Selection by formation energy within crystals of three elements

The aim of this search is to find which of 13 crystals of three elements has a formation energy of -2.106 eV/atom, within 0.100 eV/atom. The formation energy is calculated for one candidate at a time with PBE in CP2K 2026.2. The table below records the mean nearest-neighbour distance of the candidates, taken from earlier calculations.

```
candidate         structure  mean nearest-neighbour distance (Å)
GeSb2Se4              I-4m2                               2.8462
Si5Ge5Sn2                Pm                               2.4572
KInS2                  R-3m                               2.8170
TaW2Mo                 P4mm                               2.7605
Al5CuRu2               Pmm2                               2.5963
ZnPb2F6              I4/mmm                               2.2537
BaSnO3     cubic perovskite                               2.2756
ScAlAs2                 R3m                               2.5286
Co2PtGe             Heusler                               2.5756
VIr3O8                 C2/m                               1.9485
CaTi2O5                Pmmn                               1.8953
HfTi3O8                Immm                               1.9742
HfZnO3                 R-3c                               1.9767
```

For crystals of three elements, a larger mean nearest-neighbour distance has mostly been accompanied by a higher formation energy in earlier results. This relation is used to direct the search.

The search started from KInS2, for which the calculated formation energy is -0.940 eV/atom. Since the value exceeds the target, the next candidate was chosen with a smaller mean nearest-neighbour distance. This is Si5Ge5Sn2, at 2.4572 Å, and the result was 0.108 eV/atom. Contrary to the guiding tendency, Si5Ge5Sn2 led away from the target, which suggests that factors other than mean nearest-neighbour distance play a part. Further candidates are examined below. As the value is too high, the search moved to a smaller mean nearest-neighbour distance, taking CaTi2O5 (1.8953 Å). The outcome was -3.126 eV/atom. The last two results, taken on a straight line, point to a mean nearest-neighbour distance of approximately 2.0725 Å. This is best matched among the remaining crystals by HfZnO3, with 1.9767 Å. The result was -2.682 eV/atom. As the value is too low, the search moved to a larger mean nearest-neighbour distance, taking ZnPb2F6 (2.2537 Å). The outcome was -2.316 eV/atom. The last result is too low, so a crystal with a larger mean nearest-neighbour distance was taken next: BaSnO3, with a mean nearest-neighbour distance of 2.2756 Å. It gave -2.050 eV/atom. This identifies the crystal sought, and no further candidates need to be examined.